We seek the pressure at which AuPdSn8 (C222) has a lattice parameter a of 6.4772 Å. A deviation of 0.0100 Å is accepted. The lattice parameter a is calculated with PBE, using VASP 6.6.1. Only the settings 0, 2, 4 and 8 GPa can be computed. Values between them are not available.

A first calculation at 0 GPa yields 6.6343 Å. So far the result is too high. It is known that pressure usually shortens the lattice parameters. The search therefore moves to 2 GPa. The value there is 6.5534 Å. On a linear estimate, the target lies at about 3.9 GPa. The nearest setting we can use is 4 GPa. There the value is 6.4818 Å. The result is close enough to 6.4772 Å. The search is complete after three runs.